The task is to locate the share of S replaced by Se at which NaLiS2 (P3m1) reaches a band gap of 1.7 eV, with a tolerance of 0.1 eV. Calculations were done with G0W0@PBEsol in VASP. Structures used here had been relaxed beforehand with PBE. Runs are available only at 0, 25, 50, 75 and 100 %.

A first calculation at 0 % returns 2.6 eV. Run one was made at the end of the range and returned too high a value. That leaves settings on one side only. 50 % comes next and gives 1.7 eV. Since this is within tolerance, the search ends after two runs.